The task is to find the pressure that brings the density of Rh (fcc) to 12.172 g/cm³, within 0.030 g/cm³. Each run is a calculation with GFN1-xTB in tblite 0.8.0. Only the settings 0, 3, 6 and 9 GPa are available for the calculations.

We begin at 0 GPa. The result is 12.003 g/cm³. The value so far is too low. We know that pressure raises the density. This tells us which side to search. The next setting is 3 GPa, and it gives 12.184 g/cm³. The value matches the target within the tolerance. The search is complete after two runs.